### Target mean nearest-neighbour distance for ZrHfTe2Se2 (P2/m): search over strain along [001] under uniaxial stress

For ZrHfTe2Se2 (P2/m), the strain along [001] under uniaxial stress is varied until the mean nearest-neighbour distance comes to 2.7787 Å within 0.0009 Å. Runs use the unnamed code with rVV10. Each run must use one of the following settings: -2.4, -1.2, 0, +1.2 and +2.4 %.

The first run, at -2.4 %, gives 2.7706 Å. With the value too low, the search moves toward -1.2 % because stretching a crystal usually moves its atoms apart. That run gives 2.7764 Å.

The direction was right but the step too short. Going further, to 0 %, gives 2.7807 Å. The search ends without a match: the results for -1.2 % and 0 %, adjacent settings, lie on either side of 2.7787 Å, yet both miss the tolerance. 0 % comes closest, giving 2.7807 Å. Interpolating linearly between them gives about -0.6 %.